The goal was to identify which of 11 crystals of space group C2/m has a formation energy of -2.7984 eV/atom to within 0.1000 eV/atom. For this purpose, the formation energy was calculated with PBE in Quantum ESPRESSO, one candidate after another. Values of the mean nearest-neighbour distance for all candidates are available from earlier calculations and are listed below.

```
candidate,mean nearest-neighbour distance (Å)
Cs2BrCl,3.582
Al4Ni3,2.420
Li2CO3,1.555
WMoSi4,2.607
Si3GeO8,1.787
MnFeNi4Pt2,2.607
Bi4SbBrO4,2.518
La2AlFeO6,2.032
HfTi2WC4,2.181
TiO2,1.863
Li6Br3N,2.117
```

Earlier results for crystals of space group C2/m show that those with a larger mean nearest-neighbour distance mostly also have a higher formation energy, and this trend guided the choice among the candidates.

For the first candidate, TiO2, we obtain a formation energy of -3.0548 eV/atom. The value falls short of the target, and we therefore selected La2AlFeO6, whose mean nearest-neighbour distance of 2.032 Å is larger. Its calculation gives -2.8150 eV/atom. For La2AlFeO6, we obtain -2.8150 eV/atom, which meets the target, so no further candidates were calculated beyond the two runs already made.